The question is which of 14 crystals that contain silicon has a mean nearest-neighbour distance of 2.5022 Å, within 0.0300 Å. The mean nearest-neighbour distance is calculated with AM05 in SIESTA 5.4.2, one candidate at a time. Known mean atomic masses of the candidates:

| candidate | mean atomic mass (u) |
|---|---|
| WSi2 (Fddd) | 80 |
| Mg2TiSiO6 (Cm) | 22 |
| MgSiP2 (P3m1) | 29 |
| SiGe (Imm2) | 50 |
| CdSiAs2 (I-42d) | 73 |
| SiO2 (rutile) | 20 |
| WSi2 (I4/mmm) | 80 |
| MnCo2Si (Heusler) | 50 |
| ZrVW2Si4 (Pm) | 78 |
| Cd4SiGeO8 (P3m1) | 48 |
| Si8GeSn6C (Cm) | 64 |
| CoNi3SiGe3 (Pm) | 60 |
| TiSiO4 (F-43m) | 23 |
| TiTaSi2Ge2 (F222) | 72 |

The choice of candidates relies on earlier results for crystals that contain silicon. There, the mean nearest-neighbour distance mostly rises with the mean atomic mass. Those with a higher mean atomic mass mostly have a larger mean nearest-neighbour distance.

WSi2 (Fddd) is calculated first. It gives 2.5795 Å. Since the value is too high, CdSiAs2 follows. Its mean atomic mass of 73 u is lower. The calculation gives 2.4485 Å. The target should lie near a mean atomic mass of 76 u, by a straight line through the last two results. ZrVW2Si4 has 78 u, the nearest value left. The calculation gives 2.5042 Å. The condition is fulfilled by this crystal. No further candidates are examined.